Task: find the share of Sb replaced by P that brings the density of In4Sb3As (Amm2) to 5.407 g/cm³ (tolerance 0.030 g/cm³). Method: PET-OMat-S+D3(BJ), program: UPET. Only the following settings are available for calculation: 0, 33.3, 66.7 and 100 %.

The search begins at 100 %, where the value is 4.949 g/cm³. The first run used a setting at one end of the range, and its value was too low. Only settings on one side remain, so the next run uses 66.7 %. It gives 5.214 g/cm³. The linear estimate from the last two runs is about 42 %. The next run is at the nearest setting, 33.3 %, and gives 5.417 g/cm³. This meets the target 5.407 g/cm³ within the tolerance. The search ends, having taken three runs.